For ScGaO3 (R3c), the strain along [11-20] under uniaxial stress is sought at which the uniaxial stress equals −3.16 GPa within a tolerance of 0.30 GPa. The calculations use PET-OMAD-S in UPET 0.3.1. At settings other than -1.6, -0.8, +0.8 and +1.6 %, no runs could be done.

The first run, at +1.6 %, gives 3.40 GPa. The current result is too high, and more stretching needs more tensile stress. This fixes the side on which the next setting is chosen. At −0.8 % the calculation gives −1.60 GPa.

A straight line fitted through the two latest points meets the target near −1.55 %. The closest setting available, −1.6 %, yields −3.25 GPa. At −1.6 % the value is −3.25 GPa, which satisfies the target. In all, three runs were required.

Each of the runs discussed above appears in the table below, in order of execution.

| strain (%) | uniaxial stress (GPa) |
|---|---|
| 1.6 | 3.40 |
| −0.8 | −1.60 |
| −1.6 | −3.25 |